A search over crystals that contain hafnium for a set maximum zone-centre phonon frequency without LO shift

Which crystal has a maximum zone-centre phonon frequency without LO shift of 591 cm⁻¹, within 10 cm⁻¹? There are 9 crystals that contain hafnium to choose from. We calculate the maximum zone-centre phonon frequency without LO shift for one at a time, with PET-OMat-S in UPET 0.3.1.

The table lists the volume per atom for each candidate. These values come from earlier calculations.

```
candidate   structure  volume per atom (Å³)
Hf2CrN3        I4/mmm                  11.0
Hf3V5N8          Pmm2                   9.8
BaHfSn2O7        Imma                  13.8
Hf2TiNb2N5        R3m                  11.0
ZrHfN          Pmn2_1                  15.8
Rb2HfCl6        Fm-3m                  31.5
Hf2Pt2SeS7         Cm                  21.8
Hf2Ta3           C2/m                  19.8
Hf2TiNbSi4       Pmmm                  16.6
```

What do earlier results tell us? For crystals that contain hafnium, the maximum zone-centre phonon frequency without LO shift is mostly lower when the volume per atom is larger. We pick candidates with this in mind.

First we calculate BaHfSn2O7. This gives 830 cm⁻¹. The value is above the target. The next candidate should have a larger volume per atom. We take Hf2Pt2SeS7, whose volume per atom is 21.8 Å³. The result is 354 cm⁻¹. Fit a straight line to the last two results. The target then lies at a volume per atom of roughly 17.8 Å³. So we take Hf2TiNbSi4, whose volume per atom is 16.6 Å³. It gives 364 cm⁻¹. The value falls short of the target. Next is ZrHfN, with a smaller volume per atom, namely 15.8 Å³. The calculation gives 502 cm⁻¹. The results so far and the search rule place the wanted volume per atom between 13.8 Å³ and 15.8 Å³. None of the untried candidates has a volume per atom in that range. The closest result was that of ZrHfN, at 502 cm⁻¹. The search ends here after four runs.